We searched for the biaxial strain in the (0001) plane at which the in-plane stress of Fe3RuSi4 (R3) equals 2.6 GPa to within 0.5 GPa. All runs used PBEsol as implemented in Quantum ESPRESSO. Only the settings -1, -0.5, +0.5 and +1 % can be computed.

At -1 %, the first calculation gave -4.9 GPa.

So far the result is too low. It is known that more stretching needs more tensile stress. The search therefore moves to -0.5 %. There the value is -2.4 GPa.

A straight line through the last two runs reaches the target at about +0.50 %. The nearest available setting is +0.5 %, which gave 2.3 GPa.

This lies within the tolerance of the target value. No further runs are needed.